## Dependence of the minimum direct gap of H2C7S6 (P-1) on the pressure

At what pressure does the minimum direct gap of H2C7S6 (P-1) come to 1.18 eV, within 0.03 eV? To find out, calculations were run with TASK in GPAW. The crystal structures were relaxed beforehand with a different method, r2SCAN+D3(BJ). Calculations are available only at the settings 0, 2, 4 and 6 GPa.

A first calculation at 4 GPa gives a value of 1.01 eV. This is too low. A single run does not show which way the setting should move, so a second run is made at 6 GPa. It gives 0.90 eV. From the last two runs, a linear estimate puts the target at roughly 0.9 GPa. At 0 GPa, the nearest setting available, the result is 1.47 eV. The target lies between the results at 0 GPa and 4 GPa, so the next run is made at 2 GPa, between the two. It gives 1.18 eV. The result falls within the tolerance, which ends the search after four runs.